Calculations with rev-vdW-DF2, carried out in CP2K 2026.2, are used to find the pressure that brings the lattice parameter c of PdTe (NiAs type) to 5.7502 Å, within 0.0030 Å. The data cover the settings 0, 1, 2 and 3 GPa and no others.

A first calculation at 2 GPa returns 5.7092 Å. It is known that pressure usually shortens the lattice parameters. With the current value too low, the next run uses 1 GPa and yields 5.7279 Å.

On a straight line through the previous two results the target falls at about -0.2 GPa. Running at 0 GPa, the nearest setting, gives 5.7497 Å. With that, the result lies within the tolerance, and the search stops after three runs.